Matching a wanted formation energy within crystals that contain niobium

We have 10 crystals that contain niobium and want one whose formation energy is -0.60 eV/atom, give or take 0.05 eV/atom. The formation energy is calculated with optB86b-vdW in VASP, one candidate at a time.

We already have the volume per atom for all candidates from earlier work, as follows.

\begin{tabular}{lrr}
\hline
candidate & structure & volume per atom (Å³) \\
\hline
Nb2GaC & R-3m & 14.51 \\
NbWTe4 & P-6m2 & 26.01 \\
Ti2NbCN2 & I4/mmm & 10.10 \\
NbB2 & P6/mmm & 9.23 \\
NbWSe4 & P-6m2 & 21.30 \\
Nb2CoRu & P4/mmm & 15.09 \\
NbGe & rock salt & 18.15 \\
NbN & P6\_3/mmc & 10.98 \\
Ta2NbN3 & Amm2 & 10.89 \\
ZrNbO4 & P-4m2 & 10.88 \\
\hline
\end{tabular}

In earlier results for crystals that contain niobium, those with a larger volume per atom have tended to show a higher formation energy, and we use that to choose the next candidate. Our first calculation, for Nb2GaC, gives -0.53 eV/atom. The result is above the target, so the next pick has a smaller volume per atom. That is Ta2NbN3, with 10.89 Å³, and it gives -1.35 eV/atom. Since we fell short, the next candidate is NbN, whose volume per atom is larger at 10.98 Å³. It comes out at -1.08 eV/atom. Here is where things stand: no remaining candidate has a volume per atom between 10.98 Å³ and 14.51 Å³, which is the window the results and the search rule point to. The nearest value we found was -0.53 eV/atom, for Nb2GaC. That closes the search.